**Search over pressure for the mean nearest-neighbour distance of RuMo (WC type)**

Calculations with r2SCAN in VASP determine the pressure at which the mean nearest-neighbour distance of RuMo (WC type) comes to 2.7066 Å, within 0.0010 Å. The available settings are limited to 0, 2.5, 5 and 7.5 GPa.

The first run, at 0 GPa, gives 2.7282 Å. So far the value was too high. The next setting, 5 GPa, lies on the side indicated by the fact that pressure usually brings the atoms closer together. Its result was 2.7138 Å.

A straight line through the last two runs reaches the target at about 7.5 GPa. The nearest available setting, 7.5 GPa, gives 2.7070 Å. The value is close enough to the target, so no further run is needed. The search took three runs.